The aim here is to find the biaxial strain in the (100) plane at which Fe4Ni5Pt (P2/m) has a density of states near the Fermi level of 0.754 states/eV per atom, give or take 0.003 states/eV per atom, using calculations with PBEsol in Quantum ESPRESSO 7.5. Only certain settings are open to the calculations here, namely -4.5, -3, -1.5 and 0 %.

We begin at 0 %, which yields 0.746 states/eV per atom. The search began at an extreme setting, and the result came out too low. That leaves settings on one side only. Trying -1.5 % next gives 0.754 states/eV per atom. Close enough to the target of 0.754 states/eV per atom, that result ends the search.